For Al2PN (R3m), the biaxial strain in the (0001) plane that gives a mean nearest-neighbour distance of 2.0169 Å, within 0.0010 Å, is sought with PBE+D3(BJ) calculations in GPAW. Available settings for runs: -2, -1, 0, +1 and +2 %, and none in between.

Run one: 0 %, with 2.0286 Å. It is known that stretching a crystal usually moves its atoms apart. With the current value too high, the next setting is −1 %, giving 2.0224 Å. The last two runs, joined by a straight line, point to about −1.9 %. −2 % is the closest available and gives 2.0163 Å. That is close enough to 2.0169 Å, within tolerance, so no further run is made.